My goal was a Drude plasma energy of 8.10 eV for W (bcc), within 0.03 eV, by adjusting the pressure. I did the calculations in the unnamed code at the PBEsol level. I can't choose the setting freely. The runs can be done at 0, 4, 8, 12 and 16 GPa and at no other values.

I began with 0 GPa, which gave 7.82 eV. The value from my first run was too low, and that run had used the last setting available in that direction. That left one side only, so I tried 4 GPa and got 7.97 eV. From a linear estimate based on the last two results, the target should lie near 7.5 GPa. I ran the closest available setting, 8 GPa, and got 8.10 eV. Close enough to the target, so I stopped here.